# Selecting from crystals of space group R-3m that contain selenium by effective electron mass

Which of 9 crystals of space group R-3m that contain selenium has an effective electron mass within 0.01 mₑ of 0.26 mₑ? Candidates are calculated one by one with PBE in FLEUR MaX-R8.1. The crystal structures were relaxed with PBEsol before these calculations. Earlier calculations give the minimum direct gap for every candidate, as shown in the following table.

| candidate | minimum direct gap (eV) |
|---|---|
| MgCdSe2 | 0.841 |
| MgZnSe2 | 0.690 |
| MgPbSe2 | 0.921 |
| Mg2SeS | 2.763 |
| LiSbSe2 | 0.607 |
| Mg2ZnCdSe4 | 0.747 |
| SrMgSe2 | 2.359 |
| CdPbSe2 | 0.758 |
| Mg3ZnSe4 | 1.292 |

To steer the search, the trend from earlier results for crystals of space group R-3m that contain selenium is used. Where the minimum direct gap is larger, the effective electron mass is mostly larger as well. The search starts with CdPbSe2, which gives 0.20 mₑ. The value falls short of the target, so the search moves to a larger minimum direct gap. Mg3ZnSe4, at 1.292 eV, gives 0.26 mₑ. The result matches the target of 0.26 mₑ within the tolerance, so this crystal is the one sought.